Adjusting biaxial strain in the (0001) plane to set the in-plane stress of CdCl2 (R-3m)

Calculations with r2SCAN+D3(BJ) in VASP 6.6.1 were used to find the biaxial strain in the (0001) plane at which the in-plane stress of CdCl2 (R-3m) came to -0.51 GPa, to within 0.10 GPa. Runs were available for -1.5, -0.75, +0.75 and +1.5 %, and only for these.

The search began at -1.5 %, which gave -1.10 GPa.

The value so far was too low. Because more stretching needs more tensile stress, the next run used -0.75 %, which gave -0.54 GPa.

Since this met the target within the tolerance, the search was complete after two runs.